Calculations with PBEsol, run in VASP, are used here to find which of 12 crystals of space group Pm that contain germanium has a formation energy of -0.4569 eV/atom, within a tolerance of 0.0300 eV/atom, testing one candidate at a time. Previous calculations have established the volume per atom of every candidate. These values are collected in the following table.

\begin{tabular}{lr}
\hline
candidate & volume per atom (Å³) \\
\hline
Si2GeSnO8 & 9.28 \\
NiPt7Si5Ge3 & 15.03 \\
CoPt3Si3Ge & 14.32 \\
TiNiWMoGe8 & 15.73 \\
Co4Si3Ge & 11.63 \\
TiNiSiGe & 13.93 \\
PtIr3Si2Ge2 & 14.95 \\
Si3GeSn2P8 & 23.69 \\
PdPt7Si7Ge & 15.01 \\
InAg9AuGe & 17.08 \\
Ti4GeSn2C & 18.23 \\
Ni6Pd2Si7Ge & 12.70 \\
\hline
\end{tabular}

Earlier results for crystals of space group Pm that contain germanium show that those with a larger volume per atom mostly have a higher formation energy as well. This trend guides the choice among the candidates.

Starting with TiNiWMoGe8, we find a formation energy of -0.1740 eV/atom.

The result is above the target. Turning to a crystal with a smaller volume per atom, we pick TiNiSiGe (13.93 Å³) and get -0.4557 eV/atom.

That result lies within the tolerance, which makes this crystal the one being sought. The search ends after two runs.